This section describes a search for the thickness of a hydrogen-capped film with (11-20) faces that brings the ionisation energy of Si3Ge (R3m) to 4.490 eV, within a tolerance of 0.010 eV. All runs used PBEsol in the unnamed plane-wave code. The setting can take only the values 3.9, 7.8, 11.6 and 15.5 Å, and no other values were available for the calculations.

At 7.8 Å, the first calculation yields 4.630 eV.

The value is above the target. Since one run alone cannot tell us which way to go, we tried 15.5 Å next and obtained 4.496 eV.

This value is close enough to the target of 4.490 eV, and no further runs are needed.